We run SIESTA with PBE+D3(BJ) at several values of the biaxial strain in the (0001) plane until the mean nearest-neighbour distance of CaSnBi2O6 (R-3) lies within 0.001 Å of 2.200 Å. Runs are possible only at -1.5, -0.75, 0, +0.75 and +1.5 %, and the search therefore stays within this set.

We start at −1.5 % and obtain 2.188 Å.
The current value is too low. Since stretching a crystal usually moves its atoms apart, the search moves to −0.75 %, which gives 2.191 Å.
A straight line through the last two runs reaches the target at about +1.50 %. The nearest available setting is +1.5 %, and it gives 2.200 Å.
With this result inside the tolerance around the target of 2.200 Å, the search concludes after three runs.

The following table records each run in the sequence in which it takes place.

| strain (%) | mean nearest-neighbour distance (Å) |
|---|---|
| −1.5 | 2.188 |
| −0.75 | 2.191 |
| 1.5 | 2.200 |